Looking among crystals of four elements for one with a given transverse speed of sound

The question is which of 9 crystals of four elements has a transverse speed of sound of 1.01 km/s, within 0.07 km/s. The transverse speed of sound is calculated for one candidate at a time with PBEsol in the unnamed code.

The table below gives the mean atomic mass of each candidate, which is already available.

<table>
<tr><th>candidate</th><th>mean atomic mass (u)</th></tr>
<tr><td>MnFeNi5Pt (Pmmm)</td><td>75</td></tr>
<tr><td>Cs2CuAuO2 (C2/m)</td><td>93</td></tr>
<tr><td>ZnIn2SnO6 (R3)</td><td>51</td></tr>
<tr><td>AlIn5As3P3 (P3m1)</td><td>77</td></tr>
<tr><td>YScCO (P6_3mc)</td><td>40</td></tr>
<tr><td>Al2CuAgS4 (I-4)</td><td>44</td></tr>
<tr><td>K4IBr2Cl (I4/mmm)</td><td>60</td></tr>
<tr><td>Na2TaNbO6 (R3)</td><td>42</td></tr>
<tr><td>Zr3Al3PdRh2 (P-62m)</td><td>74</td></tr>
</table>

For crystals of four elements, earlier results show that the transverse speed of sound is mostly lower where the mean atomic mass is higher, so the search follows that trend.

Al2CuAgS4 was calculated first and gives a transverse speed of sound of 2.71 km/s. The result is too high, so a crystal whose mean atomic mass is higher comes next. That is AlIn5As3P3 (77 u), which gives 2.52 km/s. As the result lies above the target, the search continues with Cs2CuAuO2, where the mean atomic mass is higher at 93 u, and obtains 1.04 km/s. That matches the target of 1.01 km/s, and the search ends after three runs.